Looking for an elastic constant C44 of 48.39 GPa within 6.00 GPa among 13 crystals with the bcc structure, calculating one candidate at a time with MACE-MPA-0 in MACE.

For a start, here is the mean nearest-neighbour distance of each candidate from earlier calculations.

| candidate | mean nearest-neighbour distance (Å) |
|---|---|
| Ru | 2.6582 |
| Ti | 2.8051 |
| Mo | 2.7290 |
| Rb | 4.8609 |
| Fe | 2.4912 |
| In | 3.2936 |
| V | 2.5802 |
| Na | 3.6233 |
| Au | 2.8706 |
| Li | 2.9702 |
| W | 2.7494 |
| Co | 2.4337 |
| Sc | 3.1712 |

Among crystals with the bcc structure, a larger mean nearest-neighbour distance mostly goes with a lower elastic constant C44 in earlier results. We use that to guide the choice.

Run 1 is Li, and the elastic constant C44 comes out as 15.10 GPa.

Below target. Next is Ru, with a smaller mean nearest-neighbour distance (2.6582 Å). Result: 150.73 GPa.

Drawing a straight line through the two latest points suggests a mean nearest-neighbour distance near 2.8936 Å. So next is Au (2.8706 Å): 52.01 GPa.

Au does it, with 52.01 GPa. That is three runs in total.